### Control of the lattice parameter a of LaScO3 (C2/m) by the pressure

At which pressure does the lattice parameter a of LaScO3 (C2/m) reach 12.8729 Å, within 0.0200 Å? PBE calculations in VASP 6.6.1 answer this. Calculations are available only at the following settings: 0, 3, 6, 9 and 12 GPa.

Starting at 0 GPa, the value comes out as 13.2501 Å.

Because pressure usually shortens the lattice parameters and the value so far is too high, 3 GPa is the setting to try next. It gives 13.1284 Å.

The last two runs, joined by a straight line, meet the target at about 9.3 GPa. The run at 9 GPa, the nearest available, gives 12.9105 Å.

Moving further in the same direction, the run at 12 GPa gives 12.8099 Å.

The target of 12.8729 Å falls between the results for 9 GPa and 12 GPa, which are neighbours among the available settings. Neither result is within the tolerance, so the search ends without a match. The nearest value, 12.9105 Å, comes from 9 GPa, and linear interpolation places the target at about 10.1 GPa.